At which pressure does the density of Ge (diamond) come to 5.400 g/cm³? The answer is found by calculations with Tersoff in LAMMPS. A deviation of up to 0.007 g/cm³ is accepted. The available settings are limited to 0, 0.5, 1 and 2 GPa.

The starting setting is 0 GPa. The calculated value there is 5.330 g/cm³. The value so far is too low. Since pressure raises the density, the next setting is taken from the side this points to. That setting is 0.5 GPa. It gives 5.365 g/cm³. The last two results define a straight line. This line meets the target at about 1.00 GPa. The next run uses the nearest setting, 1 GPa, and gives 5.399 g/cm³. The result matches the target of 5.400 g/cm³ within the tolerance. No further runs are needed.